Finding the share of P replaced by As that gives Ga2In4Sb3P3 (C2) a chosen volume per atom

At what share of P replaced by As does the volume per atom of Ga2In4Sb3P3 (C2) reach 28.9 Å³, to within 0.1 Å³? We answer this with calculations using PET-MAD-S 1.6 in UPET 0.3.1. Only the settings 0, 33.3, 66.7 and 100 % are open to calculation, and no values in between can be tried.

The first run, at 33.3 %, gives 28.4 Å³.

Too low, then. One point says nothing about direction, so we add a run at 0 % and obtain 27.9 Å³.

A linear estimate from the last two runs puts the target near 67 %. The nearest setting we can use is 66.7 %, and it gives 28.9 Å³.

The run at 66.7 %, with 28.9 Å³, meets the target, and we stop after three runs.